### A search through crystals that contain nickel for a wanted linear thermal expansion coefficient at 300 K

Which of 13 crystals that contain nickel has a linear thermal expansion coefficient at 300 K of 8.6 ×10⁻⁶/K, within 0.3 ×10⁻⁶/K? To answer this, the linear thermal expansion coefficient at 300 K was calculated one candidate at a time using PET-OMAD-S in UPET.

The shear modulus of each candidate is already known from earlier calculations and is listed in the table below.

```
candidate	structure	shear modulus (GPa)
NiCu	P4/mmm	67.35
ScNi	CsCl type	46.70
MgNiSb	half-Heusler	47.51
Sc4Ni3PdSb4	P-43m	57.01
Al2NiRh	P4/mmm	72.31
NiAsS	P2_13	64.80
Ni3Pb2Se2	R-3m	24.45
TaNbNi2	P4/mmm	65.47
Al4NiRh3	Im-3m	74.23
ZrNiRuSi2	I-4m2	85.96
ScAl2Ni3	P-3m1	54.06
MgNi2Sn	Heusler	49.13
Ni3S2	R32	59.67
```

Since earlier results for crystals that contain nickel show that a higher shear modulus generally comes with a smaller linear thermal expansion coefficient at 300 K, this was used as a guide in the search.

Starting with Sc4Ni3PdSb4, the linear thermal expansion coefficient at 300 K comes out as 10.2 ×10⁻⁶/K. Since the result is too high, I chose a crystal with a higher shear modulus next, namely NiAsS (64.80 GPa), and it gives 10.0 ×10⁻⁶/K. As this is too high, a crystal with a higher shear modulus was needed, so Al2NiRh (shear modulus of 72.31 GPa) came next and gave 11.6 ×10⁻⁶/K. Against the rule of thumb, Al2NiRh moved the result further from the target, which shows that the shear modulus alone does not decide the outcome, and the search goes on. Because the last result is too high, ZrNiRuSi2 was taken next, as its shear modulus of 85.96 GPa is higher, and the calculation gives 8.5 ×10⁻⁶/K. This value is sufficiently close to the target, so this crystal is the one the search was aiming for.